Among 12 crystals of space group P3m1, which has a Young's modulus of 36 GPa? We accept a deviation of 8 GPa. The Young's modulus comes from PET-OMat-S calculations in UPET, one candidate at a time. The table below shows the volume per atom of each candidate, as found in earlier calculations.

| candidate | volume per atom (Å³) |
|---|---|
| MgCd2Se2S | 21.823 |
| HfMoN2 | 11.076 |
| Mn2CoCuGeSn | 14.195 |
| HfCrWN3 | 10.219 |
| Y4AlInN6 | 16.654 |
| Mg6TeSe4S | 27.444 |
| NiRhBiAs | 18.147 |
| Zn3Cd3SeS5 | 23.684 |
| MgCo6Si4Ge2 | 12.335 |
| LiAlS2 | 20.104 |
| AlBP2 | 16.144 |
| Zn2Cd4Se3S3 | 25.919 |

Earlier results on crystals of space group P3m1 show volume per atom and Young's modulus moving in opposite directions in most cases. So a larger volume per atom points to a lower Young's modulus. First comes HfCrWN3, with a result of 254 GPa. The result exceeds the target, so a larger volume per atom is needed. MgCd2Se2S has 21.823 Å³ and gives 83 GPa. A straight line through the last two results puts the target at a volume per atom of about 25.012 Å³. The closest remaining candidate is Zn2Cd4Se3S3, at 25.919 Å³. It gives 50 GPa. Since the value is too high, the next candidate has a larger volume per atom. That is Mg6TeSe4S, with 27.444 Å³. Its result is 41 GPa. This is the crystal we looked for.